**Which pressure gives BeTe (zinc blende) the wanted density**

I looked for the pressure at which the density of BeTe (zinc blende) comes to 5.40 g/cm³, within 0.01 g/cm³, using LDA in Quantum ESPRESSO. Runs are possible only at 0, 0.5, 1, 1.5 and 2 GPa.

Starting at 0 GPa gives 5.29 g/cm³. The value so far is too low. Since pressure raises the density, the next run was 0.5 GPa, which gave 5.33 g/cm³. Drawing a straight line through the last two results puts the target near 1.38 GPa. I ran the nearest setting, 1.5 GPa, and got 5.40 g/cm³. The target is met at 1.5 GPa, with 5.40 g/cm³, after three runs in total.